Calculations with PBE in SIESTA tell us at which biaxial strain in the (100) plane the maximum atomic spin moment of Sr2CoNiO6 (P4/mmm) equals 1.90 μB within 0.01 μB. Only the settings -3.6, -2.4, -1.2 and 0 % are available for a run, and the search stays within them.

The search begins at 0 %, which gives 1.98 μB. The search starts at the end of the available range, but the value there is too high. As a result, every remaining candidate lies on one side, and −2.4 % comes next. It yields 1.93 μB.

A linear estimate gives about −3.8 %. Since −3.6 % is the nearest available setting, we run it and get 1.90 μB. The result falls within the tolerance, which completes the search.